This section reports on a search among 11 films that contain selenium for one with an ionisation energy of 6.436 eV, with a tolerance of 0.070 eV. Each candidate is calculated in turn with HSE06@PBE in GPAW 26.7.0. Structural relaxation had been carried out in advance with r2SCAN, and the resulting geometries were used as given.

The candidates and their band gaps, as known from earlier calculations, are summarised below.

```
candidate         crystal structure    film  band gap (eV)
Zn2BeSeS2(11-20)               P3m1   5.6 Å            3.2
Cd3Se2S(100)                   Imm2   4.3 Å            2.8
Cd2SeS(11-20)                  P3m1   4.2 Å            3.1
MgZnSeS(11-20)                  R3m   6.0 Å            3.5
GeSnSe2(110)                 Cmc2_1  12.5 Å            1.6
CdPbSeS(11-20)                  R3m   4.0 Å            2.5
Zn2TeSe(11-20)                 P3m1   4.2 Å            3.6
Tl3AsSe2S(010)                   Cm  14.4 Å            1.6
ZnCdSeS(010)                 Pmc2_1  21.1 Å            2.1
CaSe(001)                 rock salt  11.8 Å            3.4
Pb7SeS6(110)                   C2/m   8.3 Å            1.8
```

For films that contain selenium, a larger band gap has mostly been accompanied by a higher ionisation energy in earlier results. This relation is used to direct the search.

The first candidate is CaSe(001), whose ionisation energy comes out as 5.374 eV. The result lies below the target. Accordingly, Zn2TeSe(11-20) was selected, whose band gap of 3.6 eV is larger. Its calculation yielded 6.399 eV. This crystal is therefore the one sought, and the search is concluded after two runs.